## Films with (010) faces: search by maximum atomic spin moment

Among 13 films with (010) faces, we look for a maximum atomic spin moment of 2.87 μB, within 0.10 μB. One candidate at a time, PBEsol calculations in the unnamed plane-wave code give the maximum atomic spin moment. Earlier calculations give the density of states near the Fermi level for every candidate, as the following table shows.

```
candidate        crystal structure                    film  DOS within 0.2 eV of the Fermi level (states/eV per atom)
Al6CoNiRu4(010)               Cmmm                   6.2 Å                                                      0.754
CrIn2TeO8(010)                Cmmm                  10.3 Å                                                      0.307
Y2Mn2AlSb(010)                Amm2                   7.9 Å                                                      0.851
MnFe2Ni3B3(010)                  –  8 Å, Mn at the surface                                                      0.676
ZrVSe4(010)                     Pc                   6.3 Å                                                      0.520
Fe2CoNi3B3(010)                  –  8 Å, Co at the surface                                                      0.826
TiVO4(010)                      Pc                  13.7 Å                                                      0.314
Fe3CoNiPd(010)                Amm2                   3.6 Å                                                      1.089
CrW2MoN4(010)                   Cm                   7.1 Å                                                      0.575
Nb2Cu3O8(010)                  P-1                  14.4 Å                                                      0.328
VMnB2(010)                    Amm2                   6.0 Å                                                      0.720
MnFeP2(010)                 Pmn2_1                  10.4 Å                                                      0.813
NbVO4(010)                  P2_1/c                   9.4 Å                                                      0.420
```

Among films with (010) faces, a higher density of states near the Fermi level mostly goes with a larger maximum atomic spin moment, according to earlier results. This guides which candidate we try.

Our first calculation, for CrIn2TeO8(010), yields 1.86 μB. Too low, so we pick CrW2MoN4(010), with a higher density of states near the Fermi level of 0.575 states/eV per atom, and get 1.18 μB. The result for CrW2MoN4(010) moves away from the target, against the rule of thumb, so the density of states near the Fermi level does not decide everything. We need a higher result, so we take Fe3CoNiPd(010), with a higher density of states near the Fermi level of 1.089 states/eV per atom. The calculation gives 2.91 μB. This crystal meets the target of 2.87 μB, so the search ends after three runs.